This section seeks the pressure that brings the lattice parameter a of HfWMo2N4 (P2/m) to 4.944 Å, within 0.003 Å. The calculations are done with PET-MAD-S 1.6 in UPET. Only the settings 0, 2, 4, 6 and 8 GPa were available for the runs.

The first run, at 0 GPa, gives 4.956 Å. It is known that pressure usually shortens the lattice parameters. With the present value too high, the next run therefore uses 2 GPa, which yields 4.943 Å. This is within the tolerance, so the search ends here. Interpolating between the runs gives about 1.85 GPa as the setting for exactly 4.944 Å.